Which of 15 films with (11-20) faces that contain arsenic has an ionisation energy of 4.977 eV, within 0.030 eV? To answer this, the candidates are calculated one at a time with LDA in GPAW. Before these calculations, the structures were relaxed with PBEsol.

For each candidate, the band gap is already known from earlier calculations. The following table gives these values.

```json
[
  {"candidate": "CdGeAsP(11-20)", "crystal structure": "R3m", "film": "4.1 Å", "band gap (eV)": 1.1},
  {"candidate": "Ga2SbAs(11-20)", "crystal structure": "–", "film": "8 Å, As at the surface", "band gap (eV)": 0.7},
  {"candidate": "SrZnCdAs2(11-20)", "crystal structure": "P3m1", "film": "8.6 Å", "band gap (eV)": 0.5},
  {"candidate": "Ga3AsP2(11-20)", "crystal structure": "P3m1", "film": "7.8 Å", "band gap (eV)": 1.1},
  {"candidate": "Ga2AsN(11-20)", "crystal structure": "P3m1", "film": "3.6 Å", "band gap (eV)": 2.0},
  {"candidate": "BeGeAsP(11-20)", "crystal structure": "R3m", "film": "3.8 Å", "band gap (eV)": 1.1},
  {"candidate": "In2AsP(11-20)", "crystal structure": "R3m", "film": "8.5 Å", "band gap (eV)": 1.0},
  {"candidate": "Ga2In2Sb3As(11-20)", "crystal structure": "–", "film": "9 Å, As at the surface", "band gap (eV)": 1.0},
  {"candidate": "Al2GaSbAs2(11-20)", "crystal structure": "P3m1", "film": "8.3 Å", "band gap (eV)": 0.8},
  {"candidate": "Ga2AsP(11-20)", "crystal structure": "P3m1", "film": "5.9 Å", "band gap (eV)": 0.8},
  {"candidate": "Al2GaAs2P(11-20)", "crystal structure": "P3m1", "film": "4.0 Å", "band gap (eV)": 1.8},
  {"candidate": "AlGaAsP(11-20)", "crystal structure": "–", "film": "8 Å, P at the surface", "band gap (eV)": 1.1},
  {"candidate": "AlInSbAs(11-20)", "crystal structure": "P3m1", "film": "8.6 Å", "band gap (eV)": 1.1},
  {"candidate": "Ga4Sb2AsP(11-20)", "crystal structure": "–", "film": "8 Å, P at the surface", "band gap (eV)": 0.8},
  {"candidate": "AlGaAsN(11-20)", "crystal structure": "R3m", "film": "7.0 Å", "band gap (eV)": 0.8}
]
```

Earlier work on films with (11-20) faces that contain arsenic gives a rule. A larger band gap mostly means a higher ionisation energy. The search follows this rule.

The search begins with AlInSbAs(11-20), which gives 5.134 eV. The result is too high. The next candidate is Ga2In2Sb3As(11-20), with a smaller band gap of 1.0 eV. It gives 4.997 eV. This is the crystal that was looked for. The search ends here.